Using PET-OMat-S+D3(BJ) in UPET, we search for the thickness of a film with (100) faces at which the mean nearest-neighbour distance of TaP2 (C2/m) equals 2.415 Å to within 0.002 Å. In answering this, we are restricted to the settings at which a run can be made, namely 3.9, 7.7, 11.6 and 15.4 Å.

Our first run is made at 11.6 Å and returns 2.409 Å.

That lies below the target. With only one run we do not yet know which way to move, so we add a run at 15.4 Å, which yields 2.414 Å.

That falls within the tolerance, so no further runs are needed, and the search is complete after two runs.